This search runs through 14 films with (11-20) faces that contain sulfur one at a time, calculating the electron affinity with PBE in the unnamed code, until one gives 3.62 eV within 0.05 eV.

Known values of the band gap, from previous calculations, for all candidates:

| candidate | crystal structure | film | band gap (eV) |
|---|---|---|---|
| SnPbTeS(11-20) | R3m | 6.6 Å | 0.5 |
| Cd4SeS3(11-20) | P3m1 | 6.4 Å | 1.9 |
| In2CS(11-20) | R3m | 9.6 Å | 0.3 |
| Cd5SeS4(11-20) | R3m | 8.5 Å | 1.6 |
| ZnHg2SeS2(11-20) | P3m1 | 10.4 Å | 0.8 |
| Pb4SeS3(11-20) | R-3m | 10.7 Å | 0.2 |
| ZnHg4S5(11-20) | R3m | 8.3 Å | 0.9 |
| CdHgSeS(11-20) | P3m1 | 4.3 Å | 1.8 |
| Al2CS(11-20) | R3m | 3.5 Å | 1.9 |
| Hg3TeS2(11-20) | P3m1 | 8.8 Å | 0.7 |
| MgZn3Se2S2(11-20) | P3m1 | 8.0 Å | 2.3 |
| ZnS(11-20) | wurtzite | 7.7 Å | 2.6 |
| Zn3CdSe2S2(11-20) | P3m1 | 4.0 Å | 2.5 |
| MgS2(11-20) | R-3m | 21.9 Å | 1.0 |

Previous results on films with (11-20) faces that contain sulfur indicate that the electron affinity is mostly smaller when the band gap is larger. This trend directs the search.

First, SnPbTeS(11-20) is calculated. Result: 3.98 eV. Too high. A crystal with a larger band gap is chosen, MgS2(11-20) (1.0 eV), and gives 4.18 eV. The result for MgS2(11-20) runs against the expected trend. The band gap does not fully determine the outcome. Further candidates follow. Since the value is above the target, the search moves to a larger band gap. Cd4SeS3(11-20), at 1.9 eV, yields 4.10 eV. Above target, so the next candidate is ZnS(11-20), with a larger band gap of 2.6 eV. It gives 3.58 eV. With this result inside the tolerance, the crystal is identified and the search is complete after four runs.